## Search among crystals of the NiAs type that contain phosphorus for a set density of states near the Fermi level

This memo tracks a search over 9 crystals of the NiAs type that contain phosphorus. Target density of states near the Fermi level: 0.371 states/eV per atom, within 0.020 states/eV per atom. Runs use PBEsol in VASP, one crystal at a time. Volume per atom for each candidate, known from earlier calculations:

| candidate | volume per atom (Å³) |
|---|---|
| NiP | 12.098 |
| FeP | 11.538 |
| BP | 10.109 |
| MnP | 11.912 |
| GaP | 16.642 |
| LaP | 27.476 |
| WP | 14.257 |
| AlP | 15.892 |
| CrP | 11.877 |

The choice follows a trend seen in earlier results. For crystals of the NiAs type that contain phosphorus, those with a larger volume per atom mostly have a lower density of states near the Fermi level. First candidate: MnP. Its density of states near the Fermi level is 0.776 states/eV per atom. Above target. Next candidate: GaP, whose volume per atom is larger at 16.642 Å³. Result: 0.363 states/eV per atom. This crystal fits the target 0.371 states/eV per atom. The search ends here, after two runs.